The question is which biaxial strain in the (001) plane gives MgZnSe2 (P-4m2) a minimum direct gap of 3.294 eV, to within 0.010 eV. I answered it with DD-RSH-CAM calculations in VASP. All structures had been relaxed with r2SCAN before these runs. Runs are only available at 0, +0.75, +1.5 and +2.25 %.

The first run, at 0 %, gives 3.430 eV.
The value from the first run, at the edge of the available settings, is too high. That leaves one direction only, and +1.5 % gives 3.295 eV.
This is within the tolerance, and the search is done.